The aim is to identify which of 12 films that contain manganese has a net spin moment per atom of 1.273 μB, within 0.050 μB. The net spin moment per atom is calculated for one candidate at a time with PBEsol in Quantum ESPRESSO.

The table below lists the mean nearest-neighbour distance of the candidates, as determined in earlier calculations.

| candidate | crystal structure | film | mean nearest-neighbour distance (Å) |
|---|---|---|---|
| MnCoAs(100) | P4/nmm | 3.6 Å | 2.40 |
| MnFeNi(100) | I4mm | 3.6 Å | 2.37 |
| MnNi3(111) | Cu3Au type | 8.1 Å | 2.45 |
| MnCoB2(100) | Pmn2_1 | 7.5 Å | 1.93 |
| MnFeTe2(10-10) | P-3m1 | 14.1 Å | 2.58 |
| CaMnO3(100) | Pnma | 5.3 Å | 1.88 |
| MnCuAs(100) | P4/nmm | 3.5 Å | 2.43 |
| MnCoSi(001) | Pnma | 10.2 Å | 2.30 |
| MnSb(10-10) | NiAs type | 6.9 Å | 2.66 |
| Li2MnO2(0001) | P-3m1 | 5.2 Å | 1.99 |
| V2MnFe(110) | P4/mmm | 4.0 Å | 2.31 |
| Na2MnCl4(010) | Pbam | 5.9 Å | 2.53 |

In earlier results for films that contain manganese, the mean nearest-neighbour distance and the net spin moment per atom mostly rise together: a larger mean nearest-neighbour distance goes with a larger net spin moment per atom. This trend is used in selecting the next candidate. MnCoB2(100) was calculated first and yielded 0.515 μB. To bring the value up, the next pick had a larger mean nearest-neighbour distance. It was V2MnFe(110), whose mean nearest-neighbour distance was 2.31 Å, and the result was 0.075 μB. Against the expected trend, V2MnFe(110) moved the value further from the target. Factors other than the mean nearest-neighbour distance therefore play a part, and the search goes on. Being below the target, the result points to a larger mean nearest-neighbour distance. For MnSb(10-10) (mean nearest-neighbour distance 2.66 Å), the calculation gave 1.667 μB. A straight line through the last two results put the target at a mean nearest-neighbour distance of about 2.57 Å. Of the remaining candidates, MnFeTe2(10-10) came nearest (2.58 Å) and gave 1.248 μB. The target of 1.273 μB is thereby met within the tolerance, and this crystal is identified as the one sought.